**Screening crystals of space group P3m1 that contain sulfur for mean nearest-neighbour distance**

Calculations with PET-MAD-S 1.6 in UPET, carried out for one candidate at a time, are used to find which of 11 crystals of space group P3m1 that contain sulfur has a mean nearest-neighbour distance of 2.4178 Å within 0.0200 Å. For each candidate, the mean atomic mass is available in advance:

<table>
<tr><th>candidate</th><th>mean atomic mass (u)</th></tr>
<tr><td>Mg2TeS</td><td>52.1</td></tr>
<tr><td>MgZn3S4</td><td>43.6</td></tr>
<tr><td>ZnCuS2</td><td>48.3</td></tr>
<tr><td>Zn4Se3S</td><td>66.3</td></tr>
<tr><td>HgPb2Te2S</td><td>150.4</td></tr>
<tr><td>Zn4SeS3</td><td>54.6</td></tr>
<tr><td>Zn2Be2SeS3</td><td>40.5</td></tr>
<tr><td>Cd6TeSe2S3</td><td>88.0</td></tr>
<tr><td>AlAgS2</td><td>49.7</td></tr>
<tr><td>Zn6BeHgS8</td><td>53.6</td></tr>
<tr><td>Ge8Sn4Te8Se3S</td><td>97.7</td></tr>
</table>

The choice of candidates rests on a trend seen in earlier results for crystals of space group P3m1 that contain sulfur, where a higher mean atomic mass mostly comes with a larger mean nearest-neighbour distance.

The search begins with ZnCuS2, whose mean nearest-neighbour distance comes out as 2.2811 Å.

This is too low, so a crystal with a higher mean atomic mass is taken next: Zn4Se3S, whose mean atomic mass is 66.3 u. It gives 2.4073 Å.

With its result inside the tolerance, this crystal is the one sought, and no further candidates are examined.